We sought the biaxial strain in the (0001) plane at which the density of TlPt2S3 (P-3m1) reaches 8.210 g/cm³, within 0.006 g/cm³. The density was calculated with PBE in VASP 6.6.1. Only -1.5, -0.75, 0, +0.75 and +1.5 % are available as settings for the runs.

The run at 0 % gives 8.179 g/cm³. The current result is too low. Because stretching a crystal usually lowers its density, the search moved to -1.5 %, which gave 8.236 g/cm³. A straight line through the last two runs reaches the target at about -0.82 %. The nearest available setting is -0.75 %, which gives 8.209 g/cm³. The result is close enough to 8.210 g/cm³, so no further runs were needed.